A crystal with a bulk modulus of 100 GPa (tolerance 6 GPa) is sought among 15 crystals that contain oxygen. Each candidate is calculated in turn, using MACE-MPA-0 in MACE. Earlier calculations give the volume per atom of all candidates. They are collected in the following table.

```
candidate,structure,volume per atom (Å³)
SnSO,Imma,19.069
AlGa2Au3O6,C2/m,12.250
InAg7O4,P2/m,18.954
KBaNbSnO6,F-43m,13.982
KBaZrNbO6,F-43m,14.432
BaTeO4,I4_1/a,17.962
SiGeO4,I-4m2,9.814
NaCu4SO3,P3m1,12.710
Mg6SO5,P2/m,10.892
Nb3WO8,Pmmm,12.338
EuO,rock salt,16.420
YBiTeO2,I4mm,20.222
Mg2Zn3O5,Cm,12.326
MgAl2O4,spinel,9.700
Y4HfTi2SnO14,C2/m,12.609
```

Previous results show that, for crystals that contain oxygen, the volumes per atom and bulk moduli mostly move in opposite directions: a larger volume per atom goes with a lower bulk modulus. The choice was made accordingly.

1. First run, Y4HfTi2SnO14: bulk modulus 190 GPa.
2. Since the result is too high, BaTeO4 follows, its volume per atom being larger at 17.962 Å³. It gives 57 GPa.
3. A straight line through the last two results puts the target at a volume per atom of about 16.231 Å³. Of those left, EuO comes nearest (16.420 Å³) and gives 98 GPa.

This crystal is the one sought, and the search ends here.